# Finding the pressure that gives Ba2CdGeO5 (Pmm2) the wanted lattice parameter b

At what pressure does the lattice parameter b of Ba2CdGeO5 (Pmm2) come to 8.07 Å, within 0.02 Å? This is settled by calculations with VASP 6.6.1 using r2SCAN. Only the settings 0, 3, 6 and 12 GPa are accessible to the calculations, which restricts the comparison to these points.

A calculation at 0 GPa provides the starting value of 8.46 Å. The result so far was too high, and since pressure usually shortens the lattice parameters, the next run used 6 GPa, which gave 8.24 Å. A linear estimate based on the two latest runs gives roughly 10.6 GPa, and the calculation at the closest available setting, 12 GPa, returns 8.06 Å. The result is therefore close enough to the target, and the search concluded after three runs.